Here is a search problem. For Si7Sn (P-4m2), at which share of Si replaced by Ga does the distance to the site's neighbours come to 2.392 Å within 0.001 Å? The runs use LDA in GPAW. Keep in mind that results can be obtained for 0, 3.57, 7.14 and 14.29 % only, so those are the settings we can check.

At 14.29 %, the first calculation gives 2.426 Å. We began at one end of the range and got a value above the target. The search can only continue in one direction now. Trying 7.14 % gives 2.395 Å.

The direction was right, so we continue further, to 3.57 %. The result is 2.393 Å. This is within the tolerance, so the search ends here.